Here the aim is to adjust the biaxial strain in the (001) plane until the volume per atom of Pb2SeS (C2/m) comes within 0.050 Å³ of 28.462 Å³. Each run is a calculation with PET-MAD-S 1.6 in UPET. Only the settings 0, +1, +2 and +3 % are available for the calculations.

A first calculation is made at 0 %. The result is 28.120 Å³. Our result is too low, and we use what is known to decide the next step. As stretching a crystal usually gives it more volume, the appropriate setting is +2 %. With it we obtain 28.776 Å³. A linear estimate from the last two runs places the target near +1.0 %. The closest setting we can use is +1 %, and there the result is 28.443 Å³. Since this value is close enough to the target of 28.462 Å³, the search is complete. It took three runs.